### Which of the crystals of space group Imm2 has the wanted volume per atom

Which of 9 crystals of space group Imm2 has a volume per atom of 22.575 Å³, within 0.700 Å³? Candidates are calculated one at a time with rSCAN in VASP. Candidates and their known mean atomic mass:

| candidate | mean atomic mass (u) |
|---|---|
| AlGa2N3 | 35 |
| YAlInN3 | 45 |
| GeSn | 96 |
| AlGa2As3 | 65 |
| BaSrRu2O6 | 52 |
| SiGe | 50 |
| ScAlInN3 | 38 |
| Al2GaAsP2 | 43 |
| AlGa2Sb3 | 89 |

Previous data on crystals of space group Imm2 link a higher mean atomic mass to a larger volume per atom in most cases, and that steers which candidate comes next. For ScAlInN3, the first candidate, the calculated volume per atom is 10.823 Å³. The result lies below the target, so the search moves to a higher mean atomic mass. AlGa2As3, at 65 u, gives 22.843 Å³. After two runs, AlGa2As3 hits the target of 22.575 Å³ with 22.843 Å³.